For AlP (wurtzite) we search for the share of P replaced by As that gives a lattice parameter c of 6.6168 Å within 0.0100 Å. Each run is an RPBE calculation in SIESTA. Only 0, 16.7, 66.7, 83.3 and 100 % are available as settings for a run.

At 16.7 % the result is 6.4691 Å. That is too low, and a single run does not tell us which way to go, so we make a second run at 66.7 %. It gives 6.6113 Å. That is close enough to 6.6168 Å to count, so the search ends after two runs.